Adjustment of biaxial strain in the (111) plane to set the density of SrH2 (fluorite)

Target: a density of 3.11 g/cm³ for SrH2 (fluorite), to within 0.01 g/cm³. Variable: biaxial strain in the (111) plane. Calculations: rSCAN, GPAW. Calculations are available only at -2.4, -1.2, 0, +1.2 and +2.4 %.

Starting at 0 %, the value obtained is 3.00 g/cm³. It is known that stretching a crystal usually lowers its density. As the value so far is too low, the search continued with -2.4 %. The result was 3.10 g/cm³. This meets the target within the tolerance. No further runs were made.